### A target formation energy sought across crystals that contain lead

This entry documents a search among 12 crystals that contain lead for a formation energy of −0.5048 eV/atom (tolerance 0.1000 eV/atom), evaluating candidates individually with r2SCAN in VASP.

The table below lists, for each candidate, the volume per atom obtained in earlier calculations.

| candidate | volume per atom (Å³) |
|---|---|
| PbSnS2 (Pmmm) | 25.626 |
| V10Si3Pb3 (P-62m) | 15.526 |
| Pb4Te2SeS (Pmmm) | 31.714 |
| Ba2TiPbO6 (P4mm) | 14.634 |
| TiSn2Pb3O9 (Pm) | 13.445 |
| Ti2GePbO6 (P4mm) | 13.242 |
| SiPb2O4 (I4/mmm) | 12.999 |
| Ge2PbTe3 (P-3m1) | 29.281 |
| ZnSn2Pb3Te6 (P4mm) | 32.536 |
| SrZr2PbO6 (Cmmm) | 14.093 |
| Ge5Pb3 (Pmm2) | 29.387 |
| SnPb5Se3S3 (C2/m) | 27.706 |

Earlier results for crystals that contain lead show that those with a larger volume per atom mostly have a higher formation energy. This guides the choice of the next candidate.

1. The first calculation, for TiSn2Pb3O9, yields −1.9257 eV/atom.
2. Too low, so the search moves to a larger volume per atom. PbSnS2, with 25.626 Å³, gives −0.5310 eV/atom.

PbSnS2 gives −0.5310 eV/atom, which meets the target of −0.5048 eV/atom, after two runs.